**GaInSeS (single layer): the biaxial strain in its plane at which a target maximum zone-centre phonon frequency without LO shift is reached**

It is to be determined at which biaxial strain in its plane a maximum zone-centre phonon frequency without LO shift of 300 cm⁻¹ ± 2 cm⁻¹ is obtained for GaInSeS (single layer). LDA calculations are run in GPAW for this. No settings other than -1.5, 0, +1.5 and +3 % are accessible for the runs.

The search is started at 0 %, where 325 cm⁻¹ results. This is too high, and with one run it is not yet known which way to go. A second run is made at +1.5 %, giving 313 cm⁻¹.

A straight line through the last two runs reaches the target at about +3.1 %. The nearest available setting, +3 %, gives 300 cm⁻¹. Since the tolerance is satisfied, the search stops at this point, after three runs.